Aim: find the pressure at which BaTiSO2 (P4/mmm) has a volume per atom of 15.166 Å³, within 0.040 Å³, using MACE-MPA-0+D3(BJ) in MACE. Calculations can be done at 0, 2.5, 5 and 7.5 GPa and at no other settings.

At 0 GPa, the first run gives 15.993 Å³.

The current result is too high. This points to 2.5 GPa, because pressure lowers the volume per atom, and the run at 2.5 GPa gives 15.680 Å³.

From the last two runs, a straight line points to about 6.6 GPa. Running at the nearest setting, 7.5 GPa, gives 15.150 Å³.

This is within tolerance of the target, so the search ends.

Below are all runs from this page, in the order they were made.

| pressure (GPa) | volume per atom (Å³) |
|---|---|
| 0 | 15.993 |
| 2.5 | 15.680 |
| 7.5 | 15.150 |